Selection from crystals that contain zirconium by longitudinal speed of sound

Which of 9 crystals that contain zirconium has a longitudinal speed of sound of 6.692 km/s, within 0.100 km/s? To answer this, the longitudinal speed of sound was calculated for one candidate at a time with PBEsol in VASP. The volume per atom of each candidate, known from earlier calculations, is listed in the following table.

```
candidate	structure	volume per atom (Å³)
ScZr3N4	Pm-3m	11.643
ZrMoC2	P-6m2	11.186
Zr2NbB6	R-3m	9.725
ZrTiNbN3	I4mm	10.619
Zr2HfO6	C2	24.830
Zr2Fe	I4/mcm	17.960
Rb2Zr2O5	P4/mmm	16.459
Zr4P3N	Pm-3m	16.549
ZrNbC2	P-3m1	12.464
```

Among crystals that contain zirconium, a larger volume per atom has mostly gone with a lower longitudinal speed of sound in earlier results, and the choice of candidates follows this trend.

1. To begin, ZrMoC2 is taken, giving a longitudinal speed of sound of 7.905 km/s.
2. Too high. A crystal with a larger volume per atom is chosen, ZrNbC2 (12.464 Å³), and gives 7.893 km/s.
3. As the value is above the target, Rb2Zr2O5 is chosen next for its larger volume per atom of 16.459 Å³, and it gives 5.450 km/s.

No crystal meeting the criterion was found. Taken together, the computed results and the search rule place the required volume per atom between 12.464 Å³ and 16.459 Å³, and none of the candidates not yet computed lies in this window. The nearest value obtained was 7.893 km/s, for ZrNbC2.